# Which thickness of a film with (11-20) faces gives the target mean nearest-neighbour distance for Be2GaCo4Ge (R-3m)

The target was a mean nearest-neighbour distance of 2.289 Å for Be2GaCo4Ge (R-3m), with a tolerance of 0.001 Å, and the setting to find was the thickness of a film with (11-20) faces. All runs used PBEsol in GPAW. Runs were possible at 3.8, 5.8, 7.7 and 9.6 Å and at no other settings.

I started at 9.6 Å, which gave 2.316 Å. The result from the first run, made at an end setting, was too high. Because no setting existed past that end, the search could only continue in one direction, and 7.7 Å gave 2.312 Å. That moved in the right direction but fell short, so I went further, to 3.8 Å, which gave 2.289 Å. That matched the target of 2.289 Å within the tolerance, so I stopped.

For reference, these were all the runs, in the order they were done:

```
thickness (Å),mean nearest-neighbour distance (Å)
9.6,2.316
7.7,2.312
3.8,2.289
```